We ask which of 15 crystals that contain nickel has an elastic constant C44 of 67.4 GPa, within 3.0 GPa. The elastic constant C44 is calculated with PET-OMat-S in UPET 0.3.1, one candidate at a time.

Earlier calculations provide the volume per atom for all of the candidates, summarised in the table that follows.

```
candidate     structure  volume per atom (Å³)
NiCuAg             P3m1                  13.5
Ni3CuAu2Sn6       P-3m1                  19.5
NiH           rock salt                   6.4
Ta6ZnNi            Pm-3                  16.9
Ta3AlNi8            R3m                  12.6
CoNiPt             P3m1                  12.8
InNi3Bi           P-6m2                  16.7
Co3Ni3Cu2         P-4m2                  11.1
Al2CoNi         Heusler                  11.9
AlNi3        Cu3Au type                  11.2
NiSi              P2_13                  11.4
Mn2Ni9Pt         P4/mmm                  11.6
CoNiRu2Si8          R3m                  14.2
Mn2FeNi          P4/mmm                  10.8
Ni2PtRu            R-3m                  12.9
```

Within crystals that contain nickel, earlier results link a larger volume per atom to a lower elastic constant C44 in most cases, which offers a guide for the search.

The first candidate is NiCuAg, and its elastic constant C44 comes out as 41.5 GPa. Being below the target, this result leads us to NiSi, which has a smaller volume per atom of 11.4 Å³. The calculation returns 49.2 GPa. Fitting a straight line to the last two results places the target at a volume per atom of about 6.4 Å³. Among those left, NiH with 6.4 Å³ comes closest, and the calculation returns 66.7 GPa. This crystal is therefore the one being looked for, and the search stops.